This section looks for the biaxial strain in the (110) plane that gives VBi2AsO8 (I-4) a density of 7.03 g/cm³, within 0.01 g/cm³. All runs use PET-OMat-S in UPET 0.3.1. Calculations are available only at -0.8, 0, +0.8 and +1.6 %.

The search starts at 0 %. The result is 7.09 g/cm³. A result that is too high calls for a change of setting. The change is chosen because stretching a crystal usually lowers its density. +0.8 % is taken next. It yields 7.02 g/cm³. This value is close enough to the target. The search is complete.